# Selecting by density among crystals of three elements

The task is to identify, from 12 crystals of three elements, a crystal whose density equals 5.99 g/cm³ within 0.50 g/cm³. I proceed candidate by candidate, calculating the density with PBEsol in VASP 6.6.1. The table below gives the mean atomic mass of every candidate, which was known before the search began.

| candidate | structure | mean atomic mass (u) |
|---|---|---|
| Si3Sn2Pb3 | P3m1 | 118 |
| Cu2AgIr | P3m1 | 107 |
| KHgO | C2/m | 85 |
| Ta6AlPt | Pm-3 | 163 |
| SrAlPt | P-6m2 | 103 |
| Hf2WC3 | I4/mmm | 96 |
| Au12Pb3Sb | Fmm2 | 194 |
| FeCoPt | I4mm | 103 |
| SrPd2O6 | P-31m | 44 |
| Na4GeO3 | Cc | 27 |
| K3SbO3 | I-43m | 41 |
| Mg3Zn5Te8 | Pmm2 | 89 |

In earlier results for crystals of three elements, the mean atomic mass and the density have mostly risen together, a higher mean atomic mass going with a higher density. I follow this trend in picking the next candidate.

1. The first candidate is Hf2WC3, with a density of 13.97 g/cm³.
2. Since the value exceeds the target, the next candidate should have a lower mean atomic mass. I chose Na4GeO3 (27 u) and obtained 2.89 g/cm³.
3. The straight line through the previous two points meets the target at a mean atomic mass near 46 u. I chose SrPd2O6, at 44 u, as the nearest remaining candidate and found 5.35 g/cm³.
4. Since the value falls short of the target, the next candidate should have a higher mean atomic mass. I chose KHgO (85 u) and obtained 5.71 g/cm³.

This crystal is the one sought, and four runs were enough to find it.